The share of In replaced by Al that gives InCuO2 (R-3m) a chosen band gap

At which share of In replaced by Al does the band gap of InCuO2 (R-3m) reach 0.72 eV? A deviation of 0.08 eV is allowed. The runs use PBEsol in the unnamed plane-wave code. The settings at which a calculation may be performed are restricted to 0, 33.3, 66.7 and 100 %.

The first run is at 0 %. It gives 0.37 eV. An end setting was tried first, and the value was too low. The remaining settings all lie on one side of it. Next comes 33.3 %, which gives 0.75 eV.

The target is met within the tolerance. That ends the search after two runs. Between the runs, the value 0.72 eV is reached at roughly 30.7 %. This comes from interpolation.